The aim is to find which of 9 crystals that contain oxygen has a volume per atom of 9.95 Å³ within 0.10 Å³. Calculations with PBEsol+D3 in GPAW treat the candidates one after the other.

The candidates and their known mean atomic mass are as follows.

| candidate | mean atomic mass (u) |
|---|---|
| BaTiO3 (P4mm) | 46.64 |
| CuO (P4/nmm) | 39.77 |
| NiO (rock salt) | 37.35 |
| SrNbO3 (cubic perovskite) | 45.70 |
| TiO (Pm-3m) | 31.93 |
| ZnO (wurtzite) | 40.69 |
| CuO (P4/mmm) | 39.77 |
| BaTaO3 (cubic perovskite) | 73.26 |
| MgO2 (R-3m) | 18.77 |

In earlier results for crystals that contain oxygen, crystals with a higher mean atomic mass mostly show a larger volume per atom. The search relies on this trend.

1. The first candidate is BaTaO3, whose volume per atom comes out at 13.43 Å³.
2. To bring the value down, we move to CuO (P4/nmm), which has a lower mean atomic mass (39.77 u). Its result is 11.04 Å³.
3. A straight line through the last two results puts the target at a mean atomic mass of about 24.50 u. Of the remaining candidates, MgO2 comes closest (18.77 u) and gives 9.93 Å³.

This crystal fulfils the criterion, which concludes the search.